## Finding a target product of resistivity and mean free path among crystals of two elements

Which of these 13 crystals of two elements has a product of resistivity and mean free path of 9.282 ×10⁻¹⁶ Ω m², within 0.300 ×10⁻¹⁶ Ω m²? To find out, we calculate the product of resistivity and mean free path candidate by candidate, with PBE in VASP 6.6.1. The following table gives the volume per atom for each candidate, as obtained in earlier calculations.

```
candidate,structure,volume per atom (Å³)
Al2Co,I4/mmm,12.889
IrSe2,rutile,21.278
Cu2Pt,I4/mmm,13.221
VZn3,Cu3Au type,14.031
CaGe,Cmcm,25.132
Au2Pt,I4/mmm,17.068
Cu3Pd,Cu3Au type,12.884
AlNi,CsCl type,12.111
Al2Pd,antifluorite,17.496
Sn2O,CdI2 type,19.856
CoIr,NiAs type,12.925
RhRu2,C2/c,13.831
AgAu,P4/mmm,17.829
```

Among crystals of two elements, a larger volume per atom has mostly gone together with a larger product of resistivity and mean free path in earlier results. This helps us decide which candidate to try next.

The calculation for CaGe comes first and gives 26.688 ×10⁻¹⁶ Ω m². That lies above the target, so we look for a smaller volume per atom. The choice is Cu3Pd, whose volume per atom is 12.884 Å³, and the result is 8.195 ×10⁻¹⁶ Ω m². A linear estimate gives a volume per atom of about 13.604 Å³. Among the remaining candidates, RhRu2 comes closest at 13.831 Å³. It gives 6.706 ×10⁻¹⁶ Ω m². With RhRu2, the value moved away from the target rather than towards it. The volume per atom alone does not settle the question, so the search continues. We are below the target, and a crystal with a larger volume per atom comes next: Au2Pt, at 17.068 Å³. Its result is 8.996 ×10⁻¹⁶ Ω m². With this, the target of 9.282 ×10⁻¹⁶ Ω m² is met, and the search among the crystals ends.